Screening of crystals that contain niobium by density

A crystal with a density of 8.263 g/cm³ (tolerance 0.300 g/cm³) is sought among 13 crystals that contain niobium. Each candidate is calculated in turn, using PET-OMat-S in UPET. Known mean atomic masses of the candidates:

```
candidate,structure,mean atomic mass (u)
NbRu,P4/mmm,97
NbAl,P4/mmm,60
TiNbRuN3,P3m1,47
NbInPt,half-Heusler,134
Ti3NbMn4,Fmmm,57
TaNb4N5,I4/mmm,62
Zr2NbN3,Immm,53
Zr4NbCrN6,P-3m1,49
Hf4NbN5,Immm,88
NbVSe4,P2_1/c,77
Ta4NbC5,I4/mmm,88
Zr2NbCN2,P3m1,53
HfTa2NbC4,C2/m,85
```

Among crystals that contain niobium, earlier results indicate that a higher mean atomic mass mostly goes with a higher density. The choice of candidates was guided by this.

Starting with NbAl, a density of 5.859 g/cm³ is obtained. This is too low, so a crystal with a higher mean atomic mass is taken next: HfTa2NbC4, with 85 u. It gives 12.227 g/cm³. From a straight line through the latest two points, a mean atomic mass of about 69 u is expected. TaNb4N5 (62 u) is calculated next: 9.361 g/cm³. Result after three runs: the interval from 60 u to 62 u is indicated for the mean atomic mass, but no candidate left untried lies inside it. The nearest value was 9.361 g/cm³, found for TaNb4N5. The search is recorded as ending without a match.